We look for the pressure that brings the median optical transition energy of SrSnO3 (I4/mcm) to 9.759 eV, with a tolerance of 0.020 eV. The calculations use r2SCAN as implemented in VASP. The calculations are limited to a fixed set of settings, namely 0, 1.5, 3 and 6 GPa.

At 0 GPa, the starting point, the result is 9.525 eV. With the first run already at an end of the range and its value too low, there was just one direction left to go. Moving that way to 3 GPa gave 9.747 eV. This meets the tolerance, and the search ends here, having taken two runs in total.